Which of 15 crystals of space group Pmm2 has a formation energy of −2.5922 eV/atom, within 0.1000 eV/atom? The formation energy is calculated for one candidate at a time with PBE in VASP 6.6.1.

The table lists the mean nearest-neighbour distance of each candidate as obtained in earlier calculations.

| candidate | mean nearest-neighbour distance (Å) |
|---|---|
| NbCrW2C4 | 2.15 |
| KTiSO | 2.24 |
| Ba2NbFeO6 | 2.15 |
| Si3SnPbC3 | 2.10 |
| Ta3VO10 | 1.89 |
| ZnAg2Au | 2.85 |
| In4CuAg3 | 2.85 |
| ZrCu6W | 2.58 |
| ZrCu6Mo | 2.58 |
| Cu3Ag3Bi2 | 2.74 |
| KScZr2O6 | 2.10 |
| Al2In2SbAsP2 | 2.51 |
| AlIn3P4 | 2.48 |
| TiNbCo2 | 2.52 |
| Rh3Ir | 2.70 |

Candidates are selected according to a trend among crystals of space group Pmm2: earlier results show that a larger mean nearest-neighbour distance mostly goes with a higher formation energy.

The first calculation, of AlIn3P4, yields −0.3238 eV/atom. The value is too high. Ta3VO10 is calculated next, because its mean nearest-neighbour distance of 1.89 Å is smaller. The result is −2.6127 eV/atom. This crystal is therefore the one sought, and the search ends.